The goal is to find, among 9 crystals of space group P2_1/c, one with a band gap of 3.62 eV ± 0.20 eV. Each candidate is calculated with PBEsol in the unnamed plane-wave code. Known values of volume per atom from earlier calculations are collected here for all candidates.

| candidate | volume per atom (Å³) |
|---|---|
| TiO2 | 9.5 |
| GeSe2 | 22.9 |
| ZrO2 | 11.6 |
| HfO2 | 11.4 |
| MgH8C2S2N2O4 | 12.4 |
| CoP2 | 12.6 |
| FeRuS4 | 13.6 |
| H3CF | 10.1 |
| ScOF | 11.3 |

In earlier results for crystals of space group P2_1/c, the band gap is mostly smaller where the volume per atom is larger. The search relies on this within these crystals.

For H3CF, the first candidate, the calculated band gap is 6.94 eV. The result is above the target. We move to a larger volume per atom and try FeRuS4 (13.6 Å³), which gives 0.26 eV. Joining the last two results by a straight line gives a volume per atom of about 11.8 Å³. ZrO2, with 11.6 Å³, is nearest among those left and yields 3.60 eV. With this result, the sought crystal is found and the search is complete.